Which of these 10 crystals of space group I-4m2 has an elastic constant C12 of 57.0 GPa, within 3.0 GPa? Each candidate is calculated in turn, with LDA in SIESTA 5.4.2.

From earlier calculations, the formation energy is known for every candidate. It is listed below.

| candidate | formation energy (eV/atom) |
|---|---|
| YSc2InN4 | -1.86 |
| Al2CuAsTe2 | -0.31 |
| BaNiAgP2 | -0.54 |
| Mg5TeSe4 | -1.17 |
| MgScS2I | -1.67 |
| Ga3As2P | -0.35 |
| MgZn2SeS2 | -1.04 |
| ScNbSiGeO8 | -2.98 |
| Hg3Te2Se | -0.15 |
| Al2CuAsS2 | -0.79 |

Among crystals of space group I-4m2, earlier results link the two properties. When the formation energy is higher, the elastic constant C12 is mostly lower. The choice follows this. For Ga3As2P, the first candidate, the calculation gives 28.4 GPa. The last result is too low. So a crystal with a lower formation energy is next: Mg5TeSe4, with -1.17 eV/atom. It gives 30.9 GPa. The value falls short. The choice moves to a lower formation energy: MgScS2I, at -1.67 eV/atom. It gives 56.5 GPa. The result is within the tolerance. The search ends with this crystal.